## Tuning the lattice parameter a of O (P4_2/mnm) by pressure

At which pressure does O (P4_2/mnm) reach a lattice parameter a of 3.9608 Å, within 0.0300 Å? We answer this with HSE06+D3 calculations in VASP. Any run has to use one of 0, 2, 4, 6 and 8 GPa.

A first run at 6 GPa returns 4.0266 Å.

So far the result is too high. Given that pressure usually shortens the lattice parameters, 8 GPa is the natural next step, and it gives 3.9576 Å.

That is close enough to the target of 3.9608 Å, and the search stops here.